**A crystal with the wanted density, picked from crystals that contain lithium**

Which of these 10 crystals that contain lithium has a density of 1.377 g/cm³, give or take 0.200 g/cm³? We work through them one by one with vdW-DF runs in SIESTA. Known mean atomic mass values for the candidates:

| candidate | mean atomic mass (u) |
|---|---|
| Li2Mn3SbO8 (C2/m) | 30.60 |
| CaLiAlF6 (P-31m) | 20.89 |
| LiBS2 (R3m) | 20.47 |
| Li2VMn3O8 (C2/m) | 25.54 |
| LiMgH2 (P4/mmm) | 8.32 |
| LiIn2Ir (Heusler) | 107.20 |
| LiMg (P4/mmm) | 15.62 |
| LiV2O4 (P2/m) | 24.69 |
| Li4GeS3O (Cmc2_1) | 23.62 |
| LiTaO3 (R3c) | 47.18 |

Earlier results for crystals that contain lithium show that those with a higher mean atomic mass mostly have a higher density, which helps pick the next candidate.

The first run is LiMgH2, giving 1.113 g/cm³.

That falls short. Trying a higher mean atomic mass with LiMg (15.62 u) gives 1.252 g/cm³.

That settles it: this is the crystal we were looking for.